For SrZrO3 (Pnma), the biaxial strain in the (001) plane is sought that brings the mean nearest-neighbour distance to 2.1865 Å, within 0.0007 Å, using PBEsol calculations in Quantum ESPRESSO. Calculations are available only at 0, +0.75, +1.5 and +2.25 %.

The first run, at 0 %, gives 2.1732 Å. So far the result is too low. Because stretching a crystal usually moves its atoms apart, the search moves to +0.75 %. The result there is 2.1778 Å.

Drawing a straight line through the last two points puts the target near +2.17 %. At +2.25 %, the nearest available setting, the value is 2.1865 Å. This matches the target within the tolerance. The search ends here, after three runs.